Biaxial strain in the (001) plane and the strain normal to the plane of NiSb2 (Pnnm)

This section asks one question. What biaxial strain in the (001) plane gives NiSb2 (Pnnm) a strain normal to the plane of 1.131 %, within 0.200 %? Runs with PBE in VASP settle it. We can compute results at -2.4, -1.2, +1.2 and +2.4 %, and at no other setting.

At +1.2 %, the first run yields -1.133 %. A value that is too low calls for a change of setting. Since a crystal that is stretched in a plane usually gets thinner across it, the change went toward -2.4 %. This gave 2.102 %.

A straight line through the last two runs reaches the target at about -1.3 %. The nearest available setting is -1.2 %. It gives 1.018 %. This is within the tolerance, and the search ends.